Goal of this search: an in-plane stress of 4.500 GPa for RuAs4 (P2_1/c), with a tolerance of 0.400 GPa. The setting varied is biaxial strain in the (100) plane. Calculations use PET-MAD-S 1.6 in UPET 0.3.1. Each run must use one of the listed settings. These are -2, -1, +1 and +2 %.

We start at +1 %. The result is 2.199 GPa.

We know that more stretching needs more tensile stress. The current value is too low. This points to +2 % as the next setting. The result is 4.240 GPa.

That is close enough to 4.500 GPa. The search stops after two runs.